At which biaxial strain in the (0001) plane does the minimum direct gap of Li2TaNbO6 (R3) reach 5.44 eV, within 0.01 eV? Calculations with HSE06@PBE in GPAW 26.7.0 answer this. The geometries come from an earlier relaxation with PBE. Runs can be made at 0, +1.2, +2.4 and +3.6 % only.

The first run, at 0 %, gives 5.48 eV. A result that is too high at an extreme setting leaves settings on one side only. The search therefore continued with +2.4 %. This run gave 5.40 eV. The last two runs define a straight line. It meets the target at about +1.2 %. The next run is at +1.2 %, the nearest setting. The result is 5.44 eV. This is within the tolerance, and the search ended.